# Picking one of the crystals that contain zinc by its bulk modulus

Out of 12 crystals that contain zinc, we wanted the one whose bulk modulus is 143 GPa, give or take 3 GPa. Each candidate was calculated in turn with MACE-MPA-0, using MACE.

Here is the mean nearest-neighbour distance of each candidate, taken from earlier calculations:

| candidate | mean nearest-neighbour distance (Å) |
|---|---|
| ZnCoPt2O4 (P2/m) | 1.953 |
| Zn3Be3Te4Se2 (P1) | 2.411 |
| MgZnSnO4 (Pmc2_1) | 1.986 |
| MgZnS2 (R3m) | 2.384 |
| Zn3TeO2 (Cmc2_1) | 2.134 |
| Mg2Zn2Te3Se (R3m) | 2.673 |
| MgZn5O6 (C2) | 1.997 |
| K4Zn3CdO6 (P1) | 2.196 |
| Mg2Zn2SiGeS8 (C2/m) | 2.376 |
| MgZn3Si4N8 (P1) | 1.834 |
| Mg2Zn3O5 (R3m) | 1.997 |
| HfTiZnPd (P4mm) | 2.762 |

A helpful pattern from earlier work on crystals that contain zinc is that those with a larger mean nearest-neighbour distance mostly have a lower bulk modulus. We can use that to decide which candidate to try.

1. The search begins with HfTiZnPd. Its bulk modulus is 106 GPa.
2. That is too low, so the next candidate should have a smaller mean nearest-neighbour distance: Zn3Be3Te4Se2, with a mean nearest-neighbour distance of 2.411 Å. It gives 59 GPa.
3. The rule of thumb did not hold for Zn3Be3Te4Se2, whose value moved away from the target. The mean nearest-neighbour distance is only part of the picture, and the search goes on. Since the value falls short, the next candidate is MgZn3Si4N8, whose mean nearest-neighbour distance of 1.834 Å is smaller. The result is 185 GPa.
4. The result is above the target. I therefore moved to a crystal with a larger mean nearest-neighbour distance, namely Zn3TeO2 (2.134 Å), which gives 82 GPa.
5. From a linear estimate based on the last two results, a mean nearest-neighbour distance of about 1.956 Å is needed. Among the remaining crystals ZnCoPt2O4, at 1.953 Å, is nearest to that. It gives 142 GPa.

This crystal is the answer, since its result is within the tolerance of the target.